For ZrSi (Cmcm), the task is to locate the biaxial strain in the (010) plane that gives a Fermi velocity of 5.0 ×10⁵ m/s, with a tolerance of 0.1 ×10⁵ m/s. The runs are done with PBE in Quantum ESPRESSO. We cannot choose the setting freely, because runs are possible only at -2.25, -1.5, -0.75 and 0 %.

The first run, at 0 %, gives 4.8 ×10⁵ m/s. Since the first run, made at the end of the range, gave a value that was too low, every setting that could raise it lies on the same side. We take -1.5 % next and find 5.2 ×10⁵ m/s. The linear estimate from the last two runs is about -0.75 %. The nearest available setting is -0.75 %, and there the value is 5.0 ×10⁵ m/s. This result is close enough to the target of 5.0 ×10⁵ m/s, and the search stops after three runs.